This search looks for the strain along [100] under uniaxial stress at which the volume per atom of TaCo2Ru (P4/mmm) equals 12.505 Å³, to within 0.005 Å³. All runs are done with PBEsol in SIESTA. Only -1.2, 0, +1.2 and +2.4 % are possible as settings for the runs.

The first run, at 0 %, gives 12.548 Å³. So far the result is too high. It is known that stretching a crystal usually gives it more volume. This points to −1.2 % as the next setting, which gives 12.503 Å³. That meets the target within the tolerance, so the search finishes with two runs.